We look for the strain along [001] under uniaxial stress that gives Al4Co (I4/m) a volume per atom of 14.218 Å³, within 0.006 Å³, using PET-OMat-S calculations in UPET. Keep in mind that calculations are possible at -0.8, 0, +0.8 and +1.6 % only.

A first calculation at 0 % yields 14.181 Å³. So far the result is too low, and it is known that stretching a crystal usually gives it more volume. The search therefore continues with +0.8 % and obtains 14.219 Å³. At +0.8 %, with 14.219 Å³, the target of 14.218 Å³ is met. The search took two runs. Exactly 14.218 Å³ corresponds, by interpolation between the runs, to about +0.779 %.